# Crystals of space group P4/nmm: locating a crystal by its linear thermal expansion coefficient at 300 K

Among 14 crystals of space group P4/nmm, I searched for a linear thermal expansion coefficient at 300 K of 5 ×10⁻⁶/K within 1 ×10⁻⁶/K, running PET-OMAD-S in UPET for one candidate at a time. Earlier calculations give the following bulk moduli for the candidates:

\begin{tabular}{lr}
\hline
candidate & bulk modulus (GPa) \\
\hline
TiCu & 132.98 \\
TaSiBi & 120.54 \\
NaMgAs & 32.26 \\
BaCuSF & 63.96 \\
RbLiS & 26.21 \\
HfSiS & 136.42 \\
TaMo & 216.19 \\
Cu2Sb & 98.27 \\
TiAu & 149.59 \\
TaWN & 320.68 \\
ZrAg & 110.05 \\
HfGeTe & 98.28 \\
BaZnAsF & 51.46 \\
HfSiO & 183.11 \\
\hline
\end{tabular}

Earlier results for crystals of space group P4/nmm show that those with a higher bulk modulus mostly have a smaller linear thermal expansion coefficient at 300 K. That guides the choice here.

The calculated linear thermal expansion coefficient at 300 K of BaCuSF, the first candidate, is 19 ×10⁻⁶/K. Too high. Moving to a higher bulk modulus, I ran HfSiO (bulk modulus 183.11 GPa) and got 12 ×10⁻⁶/K. Linear estimate from the last two points: bulk modulus about 302.26 GPa. Nearest candidate left: TaWN at 320.68 GPa. Result: 5 ×10⁻⁶/K. That is close enough to 5 ×10⁻⁶/K to be within the tolerance, so this crystal is the one sought.